The aim is to determine the share of Sc replaced by Ga at which the mean nearest-neighbour distance of ScInN2 (R-3m) reaches 2.187 Å to within 0.001 Å. The question is addressed through calculations with PBEsol in VASP. Runs were possible at 0, 33.3, 66.7 and 100 % only, and the discussion below is confined to these settings.

At 33.3 %, the initial calculation yields a value of 2.215 Å. Because the value is too high and one run does not show which way to move, a second setting, 100 %, is tried. The result there is 2.187 Å. The deviation from the target is within the tolerance. The search is accordingly complete after two runs.